We determine the pressure at which the density of Al2Au (antifluorite) reaches 7.99 g/cm³ to within 0.05 g/cm³, using PBEsol calculations in VASP. Runs are available exclusively at 0, 5, 10 and 20 GPa, and no intermediate settings were examined.

At 0 GPa, the first run returns 7.71 g/cm³.

The result to date is too low. It is established that pressure raises the density, so the search continues with 5 GPa, for which a value of 8.02 g/cm³ is obtained.

As this matches 7.99 g/cm³ within the tolerance, the procedure is complete after two runs.